At what pressure does the lattice parameter a of CaPd2 (cubic Laves) reach 7.698 Å, to within 0.007 Å? This is answered with a series of PBE calculations in VASP 6.6.1. The permitted settings are fixed at 0, 1.5, 3, 4.5 and 6 GPa, and no other values can be requested.

A first calculation at 0 GPa returns 7.741 Å.

At this point the result is too high. It is known that pressure usually shortens the lattice parameters, so the search moves to 1.5 GPa, obtaining 7.701 Å.

As this falls within the tolerance, the search is complete after two runs.